The question is at which share of Ti replaced by Ta the lattice parameter a of TiSi (Pnma) comes to 6.5301 Å to within 0.0008 Å. It is answered by calculations with PBE in VASP. The available settings are limited to 0, 6.25, 12.5 and 25 %, and each run uses one of these.

The first run is made at 12.5 % and gives 6.5235 Å.

This is too low. As the direction is not yet known, a second run is made at 25 %, giving 6.5114 Å.

A straight line through the last two runs reaches the target at about 5.7 %. The nearest available setting is 6.25 %, which gives 6.5302 Å.

This is within the tolerance, and the search ends.

The following table lists the runs in full, in the order in which they were done.

```
share replaced (%)   a (Å)
12.5                6.5235
25                  6.5114
6.25                6.5302
```